# Finding the biaxial strain in the (0001) plane that gives Zr2HfN3 (P-3m1) a chosen mean nearest-neighbour distance

The aim is to find the biaxial strain in the (0001) plane at which Zr2HfN3 (P-3m1) has a mean nearest-neighbour distance of 2.241 Å, to within 0.001 Å. Each trial setting is calculated with SevenNet-l3i5 using SevenNet. Runs are available at -3, -2, -1 and 0 % and at no other settings.

The search opens with a run at −1 %, which gives 2.254 Å.

The value obtained so far is too high. Since stretching a crystal usually moves its atoms apart, the next run uses −2 %, which gives 2.247 Å.

Drawing a straight line through the last two points puts the target near −2.9 %. We run the closest available setting, −3 %, and obtain 2.241 Å.

With this result inside the tolerance, we stop after three runs.